For Cu3SbSe4 (I-42m) we are looking for the biaxial strain in the plane normal to [001] that gives an energy above the undeformed crystal of 8.8 meV/atom, with a tolerance of 0.4 meV/atom. The calculations use PBEsol in the unnamed plane-wave code. Keep in mind that runs are possible only at -3, -2.25, -1.5 and -0.75 %, and at no other setting.

At -2.25 %, our first calculation comes out at 4.8 meV/atom. The value so far is too low. We know that the energy rises as the crystal is deformed further, so the next setting should be on the side this points to. That is -3 %, and it gives 8.6 meV/atom. That falls within the tolerance, so we are done.